At which share of Zr replaced by Hf does the lattice parameter c of Zr2CN (R-3m) reach 16.0896 Å, within 0.0030 Å? Calculations with PBE in VASP should answer this. Calculations can be done at 0, 7.14, 12.5 and 25 % and at no other setting.

At 0 %, the result is 16.1411 Å.

We started at the end of the range, and the result came out too high. That leaves settings on one side only. Next is 7.14 %, which gives 16.1370 Å.

The last step helped but fell short, so we go on to 25 %, which gives 16.0909 Å.

Close enough to the target of 16.0896 Å. The search ends after three runs.